The objective was a volume per atom of 33.33 Å³ (tolerance 0.10 Å³) for CsKTeCl6 (F-43m), adjusted through the biaxial strain in the (111) plane. Runs were done in GPAW 26.7.0 with PBE. Only the settings 0, +1.5, +3 and +4.5 % were available for runs.

A first calculation at 0 % returned 32.73 Å³. Because stretching a crystal usually gives it more volume, and because the value so far was too low, the search continued with +1.5 %. This run gave 33.36 Å³. That value lay within the tolerance, and the search was closed. An interpolation between the runs put exactly 33.33 Å³ at approximately +1.43 %.